Using PBE in the unnamed plane-wave code, the isotropic strain is varied until the band gap of SiO2 (rutile) lies within 0.05 eV of 4.39 eV. The available settings were limited to 0, +0.6, +1.2, +1.8, +2.4 and +3 %.

A first run is made at +1.2 % and gives 4.49 eV. The result lies above the target. To find out which way to move, the next run is made at +2.4 %, which gives 3.97 eV. Between +1.2 % and +2.4 % the value crosses the target. The next run, at +1.8 %, gives 4.23 eV. No available setting reaches the target of 4.39 eV within the tolerance. It lies between the results for the neighbouring settings +1.2 % and +1.8 %, but neither comes close enough. The closest is +1.2 %, with 4.49 eV, and a straight line between the two results reaches 4.39 eV at about +1.43 %.